**A target density among crystals that contain yttrium**

Here there are 15 crystals that contain yttrium, and the goal is the one whose density comes to 4.440 g/cm³, within 0.200 g/cm³. Each candidate is calculated separately with PBE, using SIESTA 5.4.2.

Each candidate's mean atomic mass is already available, as listed here:

```
candidate    structure  mean atomic mass (u)
YAl2BSb4          P3m1                    80
CaYMg4           F-43m                    38
LuYMgO4           I4mm                    50
La2YScO6          P3m1                    51
Cs2YInBr6        Fm-3m                    95
Y3AlF12          Im-3m                    33
YNi4Cu            Cmmm                    65
Y2Sc3Ga2N7        Imm2                    39
YPt               Pnma                   142
YIn3        Cu3Au type                   108
LiY2Al         Heusler                    53
Y2AsPO8          I-4m2                    34
YScF6            P-3m1                    31
YSc5InN7            Cm                    38
YNbO4            P-4m2                    41
```

So, going by earlier results for crystals that contain yttrium, a higher mean atomic mass mostly means a higher density, and that is how the candidate is chosen. First up is YNbO4, which gives 5.784 g/cm³. We're above the target, so we pick YScF6, whose mean atomic mass of 31 u is lower. That gives 3.747 g/cm³. The linear estimate from the last two results is a mean atomic mass of about 34 u. Of those left, Y2AsPO8 is nearest, with 34 u, and it comes out at 4.399 g/cm³. So this is the crystal we were looking for.